**Which biaxial strain in the (001) plane gives the wanted volume per atom for Ni3PtSi4 (Pm)**

For Ni3PtSi4 (Pm), I need the biaxial strain in the (001) plane that brings the volume per atom to 12.887 Å³, within 0.008 Å³. The runs use MACE-MPA-0 in MACE. Only -0.5, 0, +0.5 and +1 % can be computed, so I stay with those.

I start at 0 %. It gives 12.939 Å³. The value so far is too high. Since stretching a crystal usually gives it more volume, I moved to −0.5 %, which gave 12.883 Å³.

That meets the target of 12.887 Å³, and I end the search. Between the runs, the exact target of 12.887 Å³ would lie at about −0.464 %.